Search over share of In replaced by Ga for a target volume per atom in In3Au3Sb2 (Pmm2)

We search for the share of In replaced by Ga at which the volume per atom of In3Au3Sb2 (Pmm2) reaches 25.91 Å³ within 0.20 Å³, using PBE calculations in VASP. The available settings are limited to 0, 33.3, 66.7 and 100 %.

The first run, at 0 %, gives 26.34 Å³. The result at the extreme setting exceeds the target, which leaves settings on a single side. Of these, 33.3 % is the next to run, and it returns 25.24 Å³. None of the available settings gives a result within the tolerance. The results for the neighbours 0 % and 33.3 % enclose the target of 25.91 Å³, and 0 % lies nearest with 26.34 Å³. Interpolating linearly between them gives roughly 13 % for the target.